Finding a crystal with a target elastic constant C12 among crystals of space group R3

The question is which of 8 crystals of space group R3 has an elastic constant C12 of 43.9 GPa, within 4.0 GPa. The elastic constant C12 is calculated for one candidate at a time with PBEsol in the unnamed code. For each candidate we already have the mean nearest-neighbour distance from earlier calculations:

| candidate | mean nearest-neighbour distance (Å) |
|---|---|
| CdSbO3 | 2.09 |
| AlIn6Sb7 | 2.77 |
| GaIn6P7 | 2.48 |
| GaIn6As7 | 2.57 |
| GaIn6Sb7 | 2.76 |
| CdBiO3 | 2.18 |
| In6BSb7 | 2.62 |
| Cd2BiSbO6 | 2.09 |

Earlier results show that, for crystals of space group R3, those with a larger mean nearest-neighbour distance mostly have a lower elastic constant C12. The choice of candidates follows this.

I started with Cd2BiSbO6, whose elastic constant C12 comes out as 129.5 GPa. Too high, so the next choice is In6BSb7, whose mean nearest-neighbour distance is larger at 2.62 Å. The result is 31.7 GPa. Fitting a straight line to the last two results suggests a mean nearest-neighbour distance of about 2.55 Å. Among the remaining candidates, GaIn6As7 (2.57 Å) is nearest, and it gives 38.9 GPa. A linear estimate based on the last two results points to a mean nearest-neighbour distance of around 2.54 Å. I took GaIn6P7, whose mean nearest-neighbour distance of 2.48 Å is closest, and got 46.1 GPa. This crystal matches the target within tolerance, which ends the search.